Searching crystals of two elements for a crystal of given mean nearest-neighbour distance

Out of 11 crystals of two elements, which has a mean nearest-neighbour distance of 2.7279 Å, within 0.0300 Å? I computed candidates one after another with r2SCAN in GPAW 26.7.0.

Known mean atomic mass of each candidate:

<table>
<tr><th>candidate</th><th>structure</th><th>mean atomic mass (u)</th></tr>
<tr><td>Al2Pd</td><td>antifluorite</td><td>53.46</td></tr>
<tr><td>Zn2Cd</td><td>P6/mmm</td><td>81.06</td></tr>
<tr><td>W2C</td><td>Pbcn</td><td>126.56</td></tr>
<tr><td>Zn2Sn</td><td>antifluorite</td><td>83.16</td></tr>
<tr><td>InF</td><td>rock salt</td><td>66.91</td></tr>
<tr><td>LaH3</td><td>Fm-3m</td><td>35.48</td></tr>
<tr><td>Ga2Cu</td><td>P4/mmm</td><td>67.66</td></tr>
<tr><td>MoP2</td><td>Cmc2_1</td><td>52.63</td></tr>
<tr><td>LaAs</td><td>rock salt</td><td>106.92</td></tr>
<tr><td>GeO2</td><td>Fd-3m</td><td>34.88</td></tr>
<tr><td>SiGe5</td><td>P-3m1</td><td>65.21</td></tr>
</table>

Among crystals of two elements, those with a higher mean atomic mass have mostly had a larger mean nearest-neighbour distance in earlier results. That guides which candidate to try.

LaAs goes first and gives a mean nearest-neighbour distance of 3.1008 Å.

Since the value is too high, the next candidate is Zn2Cd, whose mean atomic mass is lower (81.06 u). Result: 2.6727 Å.

A straight line through the last two results puts the target at a mean atomic mass of about 84.39 u. Closest among those left is Zn2Sn (83.16 u), which gives 2.7488 Å.

That is the one, so no further candidates need to be checked.